**Finding the pressure at which VB2 (P6/mmm) reaches a given lattice parameter a**

In this exercise we look for the pressure at which VB2 (P6/mmm) has a lattice parameter a of 2.979 Å, within 0.002 Å. The calculations are done with PBE in SIESTA 5.4.2. Runs are available only at 0, 5, 10 and 15 GPa, and no intermediate settings may be used.

At 0 GPa, the starting point, the result is 3.008 Å.

So far the value is too high. Since pressure usually shortens the lattice parameters, the next setting should lie on the side that corrects this, and we therefore try 5 GPa, which gives 2.993 Å.

Drawing a straight line through the last two results, we expect the target near 9.7 GPa. We therefore run at 10 GPa, the closest setting available, and obtain 2.979 Å.

That is close enough to 2.979 Å to meet the tolerance, and the search is therefore finished.